## Finding the biaxial strain in the (001) plane that gives WMo3 (P2/m) a chosen density

At what biaxial strain in the (001) plane does the density of WMo3 (P2/m) come to 12.815 g/cm³, give or take 0.050 g/cm³? This search answers the question with PET-MAD-S 1.6 calculations run in UPET. Runs are available at -3, -1.5, 0, +1.5 and +3 % and at no other settings.

A first calculation at -1.5 % returns 12.572 g/cm³.

The value obtained so far is too low. Since stretching a crystal usually lowers its density, the next run uses -3 %, which gives 12.805 g/cm³.

That is within the tolerance, and the search stops here, after two runs in total.